## Finding the biaxial strain in the (0001) plane that gives VMo3S8 (P-6m2) a chosen density

The task is to find the biaxial strain in the (0001) plane at which VMo3S8 (P-6m2) has a density of 4.617 g/cm³. A result within 0.010 g/cm³ counts. We use rev-vdW-DF2 in VASP 6.6.1. The available settings are -1.5, -0.75, 0, +0.75 and +1.5 %. No values in between can be computed here.

We begin with a run at 0 %. It returns 4.667 g/cm³. So far the value is too high. Since stretching a crystal usually lowers its density, the search moves to +1.5 %. That run gives 4.560 g/cm³. Fit a straight line to the last two points. The target falls at roughly +0.70 %. So we run at +0.75 %, the nearest setting. We get 4.613 g/cm³. This is close enough to the target of 4.617 g/cm³. We stop here.